I looked for the biaxial strain in the (001) plane at which In7Cu2Ag2Au (P2) has a volume per atom of 20.103 Å³, allowing 0.020 Å³ either way, using r2SCAN in VASP. Runs are possible only at the following settings: -3, -2, -1 and 0 %.

The starting point was -1 %, where the result was 20.375 Å³. It is known that stretching a crystal usually gives it more volume. As the value was too high, the next run used -3 %, and the result was 20.097 Å³. With this result the target is met within the tolerance, after two runs. Between the runs, exactly 20.103 Å³ would lie at about -2.96 %, by interpolation.